**The volume per atom of ZnCu2GeTe4 (Ama2) as a function of strain along [010] under uniaxial stress, and where it hits the target**

At which strain along [010] under uniaxial stress does the volume per atom of ZnCu2GeTe4 (Ama2) reach 27.44 Å³, within 0.01 Å³? We answer this with PET-MAD-S 1.6 calculations in UPET. Only the settings -0.75, 0, +0.75 and +1.5 % are available, so the search is limited to these values.

Run one is at 0 %. It gives 27.28 Å³. Because stretching a crystal usually gives it more volume and the current value is too low, the next setting to try is +0.75 %. This yields 27.36 Å³. From the last two runs, a linear estimate points to +1.50 %. Rounding to the nearest available setting, we run at +1.5 % and obtain 27.44 Å³. That result is close enough to the target of 27.44 Å³, and we stop after three runs.